## Screening crystals of space group I4/mmm that contain arsenic by maximum zone-centre phonon frequency without LO shift

We are looking for a crystal among 13 crystals of space group I4/mmm that contain arsenic whose maximum zone-centre phonon frequency without LO shift is 201.4 cm⁻¹, give or take 10.0 cm⁻¹. Each candidate is calculated separately with PBEsol in the unnamed code. The table below lists the mean nearest-neighbour distance of each candidate, taken from earlier calculations.

| candidate | mean nearest-neighbour distance (Å) |
|---|---|
| Ca4As2O | 2.547 |
| Ba8As4H2O | 2.800 |
| Ba2Zn3As2O2 | 2.426 |
| LaRu2As2 | 2.589 |
| LaFe2As2 | 2.467 |
| YSc2InAs4 | 2.791 |
| SrRu2As2 | 2.592 |
| BaRu2As2 | 2.613 |
| BaZn2As2 | 2.719 |
| BaAg2As2 | 2.812 |
| Sr2Zn3As2O2 | 2.381 |
| BaCu2As2 | 2.625 |
| Zr4As4C | 2.504 |

Among crystals of space group I4/mmm that contain arsenic, a larger mean nearest-neighbour distance mostly goes with a lower maximum zone-centre phonon frequency without LO shift, according to earlier results. That helps us decide which candidate to try.

For SrRu2As2, the first crystal we try, the result is 280.5 cm⁻¹. We are above the target. The next crystal, BaCu2As2, has a larger mean nearest-neighbour distance (2.625 Å) and gives 198.6 cm⁻¹. That matches the target within the tolerance, and the search ends with this crystal.